# Exercise: choosing from crystals of space group P4/mmm by elastic constant C11

We searched among 14 crystals of space group P4/mmm for one with an elastic constant C11 of 326.42 GPa, within 10.00 GPa, calculating the elastic constant C11 of one candidate at a time with PET-OMat-S in UPET 0.3.1.

The table below lists the mean nearest-neighbour distance of each candidate, taken from earlier calculations.

```json
[
  {"candidate": "CoNiGe4", "mean nearest-neighbour distance (Å)": 2.45},
  {"candidate": "TiTaRu2", "mean nearest-neighbour distance (Å)": 2.69},
  {"candidate": "K2InAuI6", "mean nearest-neighbour distance (Å)": 3.14},
  {"candidate": "Sr2TiNbO6", "mean nearest-neighbour distance (Å)": 2.15},
  {"candidate": "In4CuAu", "mean nearest-neighbour distance (Å)": 2.80},
  {"candidate": "ReW2O9", "mean nearest-neighbour distance (Å)": 1.91},
  {"candidate": "Li2InPTe", "mean nearest-neighbour distance (Å)": 2.61},
  {"candidate": "BaZrFe2O6", "mean nearest-neighbour distance (Å)": 2.10},
  {"candidate": "Mn6AlNiC2", "mean nearest-neighbour distance (Å)": 2.06},
  {"candidate": "CoNi6Pd", "mean nearest-neighbour distance (Å)": 2.48},
  {"candidate": "KScTi2O6", "mean nearest-neighbour distance (Å)": 2.08},
  {"candidate": "Mn4In5Ni", "mean nearest-neighbour distance (Å)": 2.83},
  {"candidate": "TaCo7", "mean nearest-neighbour distance (Å)": 2.48},
  {"candidate": "Ta3Al5", "mean nearest-neighbour distance (Å)": 2.77}
]
```

The choice was guided by earlier results for crystals of space group P4/mmm: among them, a larger mean nearest-neighbour distance mostly came with a lower elastic constant C11.

The search started with ReW2O9. Its elastic constant C11 was 601.01 GPa. Being too high, the result led to the choice of Li2InPTe, a crystal with a larger mean nearest-neighbour distance of 2.61 Å, which yielded 73.62 GPa. Drawing a straight line through the last two results, we estimated that the target lay at a mean nearest-neighbour distance of about 2.27 Å. The closest remaining candidate was Sr2TiNbO6 (2.15 Å), which gave 323.30 GPa. This crystal fell within the tolerance, so the search was complete after three runs.